## The band gap of crystals of space group C2/m: a search for a target value

Among 8 crystals of space group C2/m, which one has a band gap of 1.021 eV, within 0.070 eV? To answer this, we calculate the band gap with HSE03 in VASP, one candidate after another. The crystal structures had been relaxed beforehand with rev-vdW-DF2. The table gives the mean atomic mass of each candidate. These values are known in advance.

```
candidate	mean atomic mass (u)
MnPS3	36.42
Ga4Te3Se3	89.86
Zr2TiS6	46.96
Hf2TiS6	66.36
TiSn2S6	53.07
CrPS4	35.20
CrCl3	39.59
PtSnSe3S	97.13
```

Earlier results for crystals of space group C2/m show a pattern. Those with a higher mean atomic mass mostly have a smaller band gap. This guides the choice of candidates.

1. First, CrCl3 is calculated. Its band gap is 3.499 eV.
2. Too high. We move to a higher mean atomic mass and select Ga4Te3Se3, with 89.86 u. There the value is 0.000 eV.
3. The value is too low. A lower mean atomic mass is called for, so Hf2TiS6 comes next (66.36 u). The result is 0.994 eV.

The search is complete after three runs. This is the crystal sought.